**Finding a target volume per atom for Sr2MnFeO6 (P4/mmm) by varying the biaxial strain in the (001) plane**

Our question is simple to state: what biaxial strain in the (001) plane brings the volume per atom of Sr2MnFeO6 (P4/mmm) to 11.03 Å³, to within 0.02 Å³? Calculations with PBEsol in VASP 6.6.1 will tell us. Runs are available at -0.75, 0, +0.75 and +1.5 % and at no other settings.

Starting at 0 %, the calculation returns 10.93 Å³.

Our current value is too low. Because stretching a crystal usually gives it more volume, the next run uses +0.75 %, and the result is 11.04 Å³.

We are now close enough to the target of 11.03 Å³, and the search is complete after two runs.

Interpolated between the runs, the setting for exactly 11.03 Å³ is about +0.682 %.